At which share of Al replaced by Ga does the lattice parameter a of AlInO3 (R3c) reach 5.231 Å, within 0.007 Å? Calculations with PBE in VASP answer this. Calculations are available only at the following settings: 0, 25, 50, 75 and 100 %.

The first run, at 75 %, gives 5.297 Å. Since the result is too high and one run cannot tell the direction, a second run follows at 100 %. It gives 5.330 Å. The linear estimate from the last two runs is about 25 %. We take 25 %, the nearest setting available, and obtain 5.231 Å. The search is complete, since the result now meets the target of 5.231 Å within the tolerance. It used three runs.